PBE+D3 calculations in VASP are used to find the biaxial strain in the (0001) plane at which Cd2TeSe (P3m1) has a density of 5.568 g/cm³, to within 0.010 g/cm³. Only the settings -1.5, 0, +1.5 and +3 % are open for runs.

Initial setting 0 % gives 5.659 g/cm³. The last result is too high, and stretching a crystal usually lowers its density. The next run therefore uses +3 % and gives 5.477 g/cm³. The last two points put the target near +1.5 % on a straight line. Run at +1.5 %, the nearest available, gives 5.566 g/cm³. This is within the tolerance, so the search ends.